## Locating a desired surface energy among films that contain scandium

Which of 11 films that contain scandium has a surface energy of 0.73 J/m², within 0.06 J/m²? Candidates were calculated one after another with LDA in Quantum ESPRESSO.

Values of the mean nearest-neighbour distance from earlier calculations are available for all candidates and are collected in the table below.

| candidate | crystal structure | film | mean nearest-neighbour distance (Å) |
|---|---|---|---|
| Sc3AlIn2N6(100) | C2/m | 14.1 Å | 2.11 |
| Sc2VN3(10-10) | P-3m1 | 7.9 Å | 2.01 |
| KScO2(11-20) | R-3m | 4.8 Å | 2.17 |
| Cs2NaScF6(110) | Fm-3m | 9.1 Å | 2.19 |
| ScNbCo2Sb2(11-20) | R3m | 8.3 Å | 2.43 |
| Sc2SeS2(100) | I-4m2 | 11.3 Å | 2.43 |
| Sc2TiSiO7(010) | Cm | 8.6 Å | 1.76 |
| Sc2AlN3(001) | Cmcm | 4.3 Å | 2.03 |
| ScInN2(010) | Pmmn | 6.8 Å | 2.21 |
| ScSb(001) | rock salt | 11.5 Å | 2.84 |
| RbScO2(11-20) | R-3m | 4.8 Å | 2.22 |

In earlier results for films that contain scandium, those with a larger mean nearest-neighbour distance were mostly found to have a lower surface energy, and the candidates were selected accordingly.

We began with ScInN2(010), whose surface energy comes out as 1.18 J/m².

Next, ScNbCo2Sb2(11-20) was chosen for its larger mean nearest-neighbour distance of 2.43 Å, since the previous value was too high. It yields 2.06 J/m².

Against the expected trend, ScNbCo2Sb2(11-20) moved the result further from the target. Since the mean nearest-neighbour distance does not account for everything, we continued. Being too high, the value calls for a larger mean nearest-neighbour distance. For ScSb(001), with 2.84 Å, the result is 0.72 J/m².

This crystal is therefore the one sought, and the search ended after three runs.